### Picking a candidate from crystals of three elements with a given maximum zone-centre phonon frequency without LO shift

We have 13 crystals of three elements and want the one whose maximum zone-centre phonon frequency without LO shift is 201 cm⁻¹, give or take 5 cm⁻¹. Each candidate is calculated separately with Stillinger-Weber in LAMMPS 22 Jul 2025.

The table below gives the known mean atomic mass of each candidate.

| candidate | mean atomic mass (u) |
|---|---|
| CdHg2Te3 (P3m1) | 149 |
| Hg5Se4S (I-4m2) | 135 |
| ZnHg3S4 (Amm2) | 99 |
| CdHg3S4 (P3m1) | 105 |
| Zn3Hg2Se5 (Imm2) | 99 |
| Zn3HgS4 (Pm) | 66 |
| Zn5Te4S (R3m) | 87 |
| Zn4Te3Se (P-43m) | 90 |
| Cd2SeS (P6_3mc) | 84 |
| Zn5Te4Se (Cm) | 92 |
| Hg3Te2S (I-4m2) | 148 |
| CdHgS2 (P-4m2) | 94 |
| ZnCd6S7 (I-4m2) | 69 |

Among crystals of three elements, a higher mean atomic mass has mostly gone together with a lower maximum zone-centre phonon frequency without LO shift in earlier results, and we can use that to pick candidates.

For Cd2SeS, the first one tried, the maximum zone-centre phonon frequency without LO shift is 363 cm⁻¹.

We are above the target, so I chose CdHg2Te3, which has a higher mean atomic mass (149 u). The calculation gives 198 cm⁻¹.

So this crystal is the one, found after two runs.